Task: find the pressure at which Ge5Te3Se2 (R-3m) has a mean nearest-neighbour distance of 2.8973 Å (tolerance 0.0020 Å). Calculations are run with TPSS in VASP 6.6.1. Runs are possible only at the following settings: 0, 0.5, 1, 1.5 and 2 GPa.

Starting at 0 GPa, a value of 2.9158 Å is found.

Because pressure usually brings the atoms closer together, and the value obtained so far is too high, the search was moved to 1 GPa. This run gave 2.8984 Å.

This falls within the tolerance, so no further settings were tried.